We determine at what biaxial strain in the (001) plane the in-plane stress of Ti2NbVO8 (Cm) comes to 2.86 GPa within a tolerance of 0.70 GPa. The calculations are carried out with PBEsol in VASP. Within the present set of calculations, the setting can take only the values -2, -1, +1 and +2 %, and values in between are not accessible.

The search opens with a run at -2 %, which gives -6.88 GPa.

As the current result is too low and more stretching needs more tensile stress, the search continues on the side this indicates, with +1 %. That run gives 3.26 GPa. That is close enough to the target, so the search stops at this point, having taken two runs.